For MgMn2Se3 (Cmcm), runs with PET-OMat-S in UPET 0.3.1 search for the biaxial strain in the (001) plane that brings the mean nearest-neighbour distance to 2.7722 Å, within 0.0030 Å. Runs are possible only at -1.5, 0, +1.5 and +3 %.

With 0 % as the starting point, the value is 2.7304 Å.

Next is +3 %, chosen because stretching a crystal usually moves its atoms apart and the value so far is too low. It gives 2.7714 Å. This falls within the tolerance, so the search for 2.7722 Å ends with two runs.